Calculations with MACE-MPA-0 in MACE 0.3.16 are made, one candidate after another, to find which of 10 crystals of space group P2/m reaches a transverse speed of sound of 2.93 km/s within 0.08 km/s.

Listed below is the mean nearest-neighbour distance of each candidate, as found in earlier calculations.

| candidate | mean nearest-neighbour distance (Å) |
|---|---|
| SrLi8CdB4O12 | 1.655 |
| Co2PtRuSi8 | 2.335 |
| LiAu2Pt | 2.780 |
| TiTa5Ru6 | 2.661 |
| HfTiV2N4 | 2.099 |
| HfZn4SnO8 | 1.984 |
| Li4FeCuO4 | 2.003 |
| Ta2VMn | 2.631 |
| BaZrAl4Si4 | 2.574 |
| HfWTe2Se2 | 2.664 |

For crystals of space group P2/m, previous results indicate that the transverse speed of sound is mostly lower where the mean nearest-neighbour distance is larger. The choice of the next candidate is based on this trend.

For Co2PtRuSi8, the first candidate, the calculation yields 2.31 km/s.

This is too low, so a crystal with a smaller mean nearest-neighbour distance is taken next: HfZn4SnO8, whose mean nearest-neighbour distance is 1.984 Å. It gives 2.92 km/s.

This crystal therefore meets the requirement, and the search ends.